### Tuning the lattice parameter a of NbMoN2 (Pmm2) through the share of N replaced by C

I looked for the share of N replaced by C at which NbMoN2 (Pmm2) has a lattice parameter a of 2.850 Å, within 0.001 Å. The runs used r2SCAN in the unnamed plane-wave code. We can only run it at 0, 6.25, 12.5 and 25 %.

At 0 %, the result was 2.855 Å. My first run was at an end of the range. The value came out too high. That leaves settings on one side only, so I moved to 12.5 %. It gives 2.845 Å.

A straight line through the two latest results hits the target near 6.2 %. The nearest setting is 6.25 %, and there the result was 2.850 Å. This lies within the tolerance of the target. The search took three runs.

For reference, this is the full list of runs in the order they were done.

```
share replaced (%)  a (Å)
0                   2.855
12.5                2.845
6.25                2.850
```